## Searching crystals that contain aluminium for a crystal with a wanted heat capacity at 300 K

Among 12 crystals that contain aluminium, we look for a heat capacity at 300 K of 20.4 J/(K·mol of atoms), allowing 0.2 J/(K·mol of atoms). Candidates are calculated one after another with PBEsol in VASP.

The table below lists the mean nearest-neighbour distance for every candidate, taken from earlier calculations.

| candidate | mean nearest-neighbour distance (Å) |
|---|---|
| Al4Co3Os (Im-3m) | 2.49 |
| ScAlIn2 (P4/mmm) | 3.06 |
| BaSr2Al3Ge3H3 (R3) | 2.13 |
| Al2GaSbAs2 (I-4m2) | 2.51 |
| AlCu3Rh2O6 (C2/m) | 1.87 |
| Al3InSb4 (P-43m) | 2.69 |
| AlAs (wurtzite) | 2.46 |
| TiAl (I4_1/amd) | 2.70 |
| La3AlN (Pm-3m) | 2.72 |
| Al4Cu (I4/mmm) | 2.68 |
| AlPS4 (I-4) | 2.09 |
| AlB2AsP2 (I-4m2) | 2.08 |

For crystals that contain aluminium, earlier results suggest that the heat capacity at 300 K is mostly higher where the mean nearest-neighbour distance is larger, and the search follows this trend. The first candidate is ScAlIn2, with a heat capacity at 300 K of 24.8 J/(K·mol of atoms). The value is above the target. The next candidate should have a smaller mean nearest-neighbour distance. AlAs has 2.46 Å, and it gives 22.1 J/(K·mol of atoms). The last two results point, on a straight line, to a mean nearest-neighbour distance of about 2.08 Å. The nearest remaining crystal is AlB2AsP2, with 2.08 Å, giving 18.1 J/(K·mol of atoms). The value is too low, and BaSr2Al3Ge3H3, having a larger mean nearest-neighbour distance of 2.13 Å, is therefore examined. It gives 19.1 J/(K·mol of atoms). We stop the search after four runs. Our results indicate a mean nearest-neighbour distance in the range from 2.13 Å to 2.46 Å for the wanted crystal, aiming at 20.4 J/(K·mol of atoms). None of the candidates not yet tried falls within this window. BaSr2Al3Ge3H3's result, 19.1 J/(K·mol of atoms), came closest.